Target: a density of 17.0 g/cm³ for Pd (fcc), within 0.5 g/cm³. The setting varied is share of Pd replaced by Ir, and each run uses PBE in ABINIT. The available settings are limited to 0, 25, 50, 75 and 100 %.

First run: 19.4 g/cm³ at 75 %. As the value is too high and the direction is not yet known, the next run is at 50 %. It yields 16.8 g/cm³. This is within the tolerance, so the search ends. For exactly 17.0 g/cm³, interpolation between the runs gives a setting of about 51.9 %.